This memo tracks a search on Nb2V2CN3 (Imm2). The strain along [001] under uniaxial stress is varied until the mean nearest-neighbour distance is 2.1223 Å within 0.0020 Å. All runs use r2SCAN in the unnamed plane-wave code. Runs are possible at -3, -1.5, 0, +1.5 and +3 % only.

At −3 %, the first calculation gives 2.0963 Å. The last result was too low. The next step follows because stretching a crystal usually moves its atoms apart. It is −1.5 %, which gives 2.1052 Å. A straight line through the last two runs reaches the target at about +1.4 %. The nearest available setting is +1.5 %. It gives 2.1230 Å. This falls within the tolerance, and the search is done.